The task: among 10 crystals that contain bismuth, find a crystal with a minimum direct gap of 3.50 eV, within 0.10 eV. The unnamed code with r2SCAN calculates one candidate after another.

For each candidate, the volume per atom is already known from earlier calculations:

| candidate | volume per atom (Å³) |
|---|---|
| InBiO2 (P4mm) | 18.437 |
| Ba2TaBiO6 (Amm2) | 16.881 |
| Al2In2BiAs3 (Pm) | 27.723 |
| La2BiClF2 (P4mm) | 22.761 |
| NaBiO3 (R3c) | 13.163 |
| NaBiTe2 (R-3m) | 33.018 |
| NaHf2BiO6 (R3) | 13.405 |
| GeBi2Te2Se2 (Imm2) | 32.067 |
| LaMnBiO (P4/nmm) | 22.537 |
| LaAl2BiO6 (P4_2/mcm) | 10.811 |

Earlier results for crystals that contain bismuth show that those with a larger volume per atom mostly have a smaller minimum direct gap, and this guides the choice of the next candidate.

The search starts with InBiO2, whose minimum direct gap comes out as 0.46 eV. This is too low, so the next candidate has a smaller volume per atom: LaAl2BiO6, with 10.811 Å³. It gives 3.50 eV. That matches the target of 3.50 eV, and the search stops after two runs.